Biaxial strain in the (0001) plane as a means of setting the band gap of MgZnSn2O6 (R3)

The aim here is to find the biaxial strain in the (0001) plane for which MgZnSn2O6 (R3) has a band gap of 1.434 eV, within 0.020 eV, using PBE+D3 calculations in CP2K 2026.2. Runs are limited to -2, -1, 0, +1 and +2 %, and no intermediate settings are available.

The initial calculation at 0 % yields 1.664 eV. As the result is too high and the direction of change is not yet known, a second calculation follows at -1 %. It yields 1.768 eV. The last two results define a straight line that meets the target at about +2.2 %. At +2 %, the nearest setting available, the value is 1.423 eV. The target value is thus reached within the tolerance, and the search ends at this point.

For reference, every run discussed so far is summarised below, in the order in which it was made.

```
strain (%),band gap (eV)
0,1.664
-1,1.768
2,1.423
```